## A search among crystals that contain calcium for a given Young's modulus

Among 9 crystals that contain calcium, a crystal is sought whose Young's modulus is 173.7 GPa, to within 6.0 GPa. For this purpose the Young's modulus is calculated candidate by candidate with PBE using VASP.

From earlier calculations, the volume per atom is known for each of the candidates. The table below gives these values.

\begin{tabular}{lr}
\hline
candidate & volume per atom (Å³) \\
\hline
Ca3GeAs (Pm-3m) & 33.340 \\
K2Ca2SbAs (P4mm) & 36.845 \\
CaCl2 (fluorite) & 25.610 \\
CaRuO3 (cubic perovskite) & 12.016 \\
CaSc2SnO6 (R-3) & 13.549 \\
Ba3CaBr8 (Pm-3m) & 36.898 \\
BaCa2PbO (P4/mmm) & 27.329 \\
Ca4TeCI2 (C2/m) & 30.126 \\
BaCaZr2O6 (Pmm2) & 14.834 \\
\hline
\end{tabular}

The choice is guided by a trend seen in earlier results for crystals that contain calcium: among them, a larger volume per atom mostly goes with a lower Young's modulus. For the first candidate, Ca3GeAs, the calculation gives 47.4 GPa. This result is too low, so a crystal with a smaller volume per atom is taken next: BaCaZr2O6, with a volume per atom of 14.834 Å³. It gives 155.8 GPa. A crystal with a smaller volume per atom is needed because the last value is too low. The choice falls on CaRuO3 (volume per atom 12.016 Å³), which gives 175.8 GPa. This crystal meets the target of 173.7 GPa within the tolerance and is thus the one that was sought. The search required three runs.